I wanted the biaxial strain in the (0001) plane at which In6As5P (P3m1) has a volume per atom of 28.5 Å³, to within 0.1 Å³. To find it, I ran r2SCAN in the unnamed plane-wave code. The only settings available for runs are -2.4, -1.2, 0, +1.2 and +2.4 %.

I started at 0 %, which gives 28.0 Å³. The result so far is too low. Since stretching a crystal usually gives it more volume, I moved to +1.2 %, which gives 28.5 Å³. This lies within the tolerance, which ends the search after two runs.